Among 12 crystals that contain silicon, one with a minimum direct gap of 3.6 eV (tolerance 0.1 eV) is sought. Each candidate is calculated in turn at the PBE+D3(BJ) level in Quantum ESPRESSO.

Values of formation energy for each candidate, from earlier calculations, are listed below.

```
candidate   structure  formation energy (eV/atom)
SiP            Cmc2_1                     -0.1458
SiS2             Ibam                     -0.7449
SiPCl            Ima2                     -0.1683
GeSiC2          I-42d                      0.0110
Si3GeO8          Cmmm                     -2.4518
SiPbBr6            C2                     -0.9258
SiGeAs2Cl2         C2                     -0.1497
SiO2           rutile                     -2.7172
SiPbCl6          P312                     -1.1622
SiSnC2          I-42d                      0.2332
SiS2            I-42d                     -0.7490
SiS2        CdI2 type                     -0.7266
```

Earlier results show that minimum direct gaps of crystals that contain silicon mostly fall as their formation energies rise. The choice of candidates follows this.

For GeSiC2, the first candidate, the calculated minimum direct gap is 1.5 eV.

Since the value is below the target, SiPbBr6 is chosen next for its lower formation energy of -0.9258 eV/atom. It yields 2.2 eV.

Below target. Next is Si3GeO8, with a lower formation energy (-2.4518 eV/atom). Result: 3.8 eV.

The result exceeds the target. The next candidate has a higher formation energy: SiPbCl6 (-1.1622 eV/atom), which gives 3.6 eV.

The crystal therefore matches the target, and no further candidates are needed.